The task is to find the strain along [001] under uniaxial stress that brings the volume per atom of NbNi3 (I4/mmm) to 12.035 Å³ within 0.007 Å³. To this end, calculations were performed with r2SCAN in VASP. Calculations can be carried out only at the following settings: -2, -1, 0, +1 and +2 %.

The initial run was made at 0 % and produced 12.051 Å³.

The value obtained so far is too high. Since stretching a crystal usually gives it more volume, the next run was made at -1 %, which gives 12.014 Å³. Although the target of 12.035 Å³ lies between the results of the neighbouring settings -1 % and 0 %, neither result is within the tolerance, and the search concludes here. The closest is 0 %, with 12.051 Å³. A linear estimate between the two results puts the target near -0.4 %.